The shear modulus of CaS (rock salt) is to reach 42.18 GPa, within 0.50 GPa, by choice of the share of Ca replaced by Mg. Runs use PBEsol in Quantum ESPRESSO 7.5. The settings open to calculation are 0, 25, 50, 75 and 100 %, and no others.

The search starts at 75 %, with a result of 49.31 GPa. The result lies above the target, and a single run gives no direction. The run at 50 % gives 45.71 GPa.

The last two runs, joined by a straight line, put the target at about 25 %. The run at 25 %, nearest available, gives 43.46 GPa. A linear estimate through the last two results gives about 11 %. Nearest available is 0 %: 42.14 GPa. That meets the target: 0 %, with 42.14 GPa.

The runs, in the order in which they were carried out, are as follows.

| share replaced (%) | shear modulus (GPa) |
|---|---|
| 75 | 49.31 |
| 50 | 45.71 |
| 25 | 43.46 |
| 0 | 42.14 |